**A scan over the thickness of a film with (10-10) faces to reach a wanted mean nearest-neighbour distance for GaN (wurtzite)**

Using VASP with PBEsol, we search for the thickness of a film with (10-10) faces at which GaN (wurtzite) has a mean nearest-neighbour distance of 1.872 Å, to within 0.003 Å. Runs can be done at 5.5, 8.3, 11 and 13.8 Å, but not at any setting in between or beyond.

Our starting point is 11 Å, which gives 1.890 Å. That is too high, and one run does not show which way to go, so a second run is made at 5.5 Å. It gives 1.841 Å. The target lies between the results at 5.5 Å and 11 Å, so the next run is at 8.3 Å, between the two. It gives 1.872 Å. This result is close enough, so no further runs are needed.